Target: a uniaxial stress of 0.99 GPa for MgZn2CdS4 (P3m1), to within 0.10 GPa. Variable: strain along [11-20] under uniaxial stress. Calculations: PBE+D3(BJ)+U, VASP 6.6.1. Calculations are available only at -1.5, -0.75, +0.75 and +1.5 %.

At +0.75 %, the calculation yields 0.49 GPa.

It is known that more stretching needs more tensile stress. As the value so far is too low, the search continued with +1.5 %. The result was 0.95 GPa. This meets the target within the tolerance. No further runs were made.